The aim is to find the biaxial strain in the (001) plane at which Sn4TeSe2S (Pmm2) has a volume per atom of 26.7 Å³, to within 0.1 Å³. The runs use PBEsol in VASP. We can only run the calculations at -2, -1, 0, +1 and +2 %.

Run one is at 0 %. It gives 27.0 Å³.

Our value is too high, and stretching a crystal usually gives it more volume. The search therefore moves to -2 %, where we get 26.3 Å³.

From the last two runs, a linear estimate points to -0.9 %. Rounding to the nearest available setting, we run at -1 % and obtain 26.7 Å³.

This is within the tolerance, so the search ends here.

All runs so far are collected in the following table, in chronological order.

| strain (%) | volume per atom (Å³) |
|---|---|
| 0 | 27.0 |
| -2 | 26.3 |
| -1 | 26.7 |